The question is what strain along [1-100] under uniaxial stress brings the volume per atom of Zr3Cu4Ge2 (P-62m) to 15.559 Å³, give or take 0.009 Å³. It is settled by PBEsol calculations in VASP. Runs are possible only at -1, 0, +1 and +2 %.

At 0 %, the first calculation gives 15.502 Å³. +2 % is tried next because the value so far is too low and stretching a crystal usually gives it more volume. The result is 15.626 Å³.

A straight line through the two latest points meets the target at roughly +0.9 %. Next is +1 %, the nearest available, giving 15.564 Å³. This is close enough, and the search ends.

All runs described above, in the order they were made:

| strain (%) | volume per atom (Å³) |
|---|---|
| 0 | 15.502 |
| 2 | 15.626 |
| 1 | 15.564 |